At which strain along [0001] under uniaxial stress does the mean nearest-neighbour distance of K2PdC2 (P-3m1) come to 2.1208 Å, within 0.0009 Å? Calculations with PBE, run in VASP, are used to settle this. Runs are possible only at the following settings: -1.2, 0, +1.2 and +2.4 %.

At 0 %, the starting point, the result is 2.1275 Å.

The latest result is too high. The next setting is taken from the side indicated by the fact that stretching a crystal usually moves its atoms apart, so the search proceeds to -1.2 %, where the value is 2.1214 Å.

The result is within the tolerance, so the workflow accepts it and stops the search.